At which strain along [1-100] under uniaxial stress would the mean nearest-neighbour distance of SrGa2 (P6/mmm) come to 2.872 Å, within 0.001 Å? We answered this with LAK runs in VASP. Only the settings 0, +1.5, +3 and +4.5 % were accessible to the calculations.

At 0 %, the first result was 2.850 Å.

The value was too low. Since stretching a crystal usually moves its atoms apart, the next run used +3 %, which gave 2.865 Å.

A straight line through the last two runs reached the target at about +4.4 %. The nearest available setting was +4.5 %, which gave 2.872 Å.

This was within the tolerance, and the search ended after three runs.

The runs are listed below in the order in which they were done.

| strain (%) | mean nearest-neighbour distance (Å) |
|---|---|
| 0 | 2.850 |
| 3 | 2.865 |
| 4.5 | 2.872 |